Screening crystals of space group P2/m by volume per atom

The goal is a volume per atom of 22.6 Å³, within 0.5 Å³. The candidates are 14 crystals of space group P2/m. We calculate them one after the other with PBEsol, using Quantum ESPRESSO. Below is the mean atomic mass of each candidate. These values are already known.

| candidate | mean atomic mass (u) |
|---|---|
| Al2CuAu | 78.62 |
| Ag3AuSn4 | 124.43 |
| ZrHf2WN4 | 86.01 |
| Ti6CN5 | 30.77 |
| FeSeS | 55.63 |
| Hf3Mo3CN5 | 75.45 |
| TiNi2RuSi8 | 40.92 |
| Nb6P5C | 60.36 |
| NiIrRu2 | 113.26 |
| CaHfCd4Sb4 | 115.52 |
| YSc2AlN4 | 32.73 |
| Zr3Hf5N8 | 79.89 |
| ZrTi2NbN4 | 41.99 |
| SiGe3O8 | 31.16 |

For crystals of space group P2/m, earlier results show that a higher mean atomic mass mostly goes with a larger volume per atom. We use this to pick the next candidate. The first candidate is Nb6P5C. The calculation gives 15.1 Å³. Too low. We move to a higher mean atomic mass and choose NiIrRu2, whose mean atomic mass is 113.26 u. The result is 12.9 Å³. With NiIrRu2, we are further from the target than before. The rule of thumb is not exact, and the mean atomic mass is not the whole story. We continue. Since the value is too low, we choose Ag3AuSn4, whose mean atomic mass is higher, at 124.43 u. Its result is 22.3 Å³. The search ends here, after three runs. This is the crystal we looked for.